Identifying which of the films that contain scandium meets a set band gap

This search looked for a crystal among 15 films that contain scandium whose band gap was 1.009 eV to within 0.100 eV. Each candidate was calculated separately with PBEsol in the unnamed plane-wave code. For each candidate, mean nearest-neighbour distance was available from earlier calculations and is shown here.

| candidate | crystal structure | film | mean nearest-neighbour distance (Å) |
|---|---|---|---|
| Sc3In2N5(110) | C2/m | 9.1 Å | 2.11 |
| Sc3Ga2In5N10(010) | – | 8 Å, Ga at the surface | 2.15 |
| Sc5GeTe4(100) | I4/m | 18.2 Å | 2.74 |
| MgSc2Cu3Si3(10-10) | – | 11 Å, Mg at the surface | 2.53 |
| ScInN2(010) | Cm | 5.3 Å | 2.05 |
| LaScO3(001) | Pnma | 11.3 Å | 2.11 |
| ScAlGaN3(11-20) | P3m1 | 8.1 Å | 1.90 |
| ScGa2InN4(11-20) | P3m1 | 6.7 Å | 1.94 |
| ScGa2N3(110) | – | 10 Å, Sc at the surface | 1.95 |
| Sc2AlSi2(100) | P4/mbm | 13.1 Å | 2.54 |
| ScZnPd(100) | Cmcm | 8.5 Å | 2.63 |
| ScGaIn2N4(11-20) | R-3m | 6.4 Å | 2.06 |
| ScAlIn2N4(010) | Cm | 6.8 Å | 1.95 |
| ScVO4(001) | I4_1/a | 7.9 Å | 1.78 |
| Sc2Tl5Bi3Te10(11-20) | – | 11 Å, Sc at the surface | 3.00 |

Candidates were picked using a trend seen in earlier results for films that contain scandium, where those with a larger mean nearest-neighbour distance mostly showed a smaller band gap. Starting with MgSc2Cu3Si3(10-10), the result was 0.000 eV. Being too low, the value called for a crystal with a smaller mean nearest-neighbour distance. Sc3Ga2In5N10(010), at 2.15 Å, was chosen and gave 0.000 eV. Since the last result fell short of the target, ScVO4(001) was tried next, as its mean nearest-neighbour distance of 1.78 Å was smaller. It gave 2.421 eV. The last two results, joined by a straight line, suggested a mean nearest-neighbour distance of about 2.00 Å. The next run was therefore for ScInN2(010), at 2.05 Å, and gave 0.994 eV. With a result within the tolerance around the target of 1.009 eV, this crystal was taken as the match after four runs.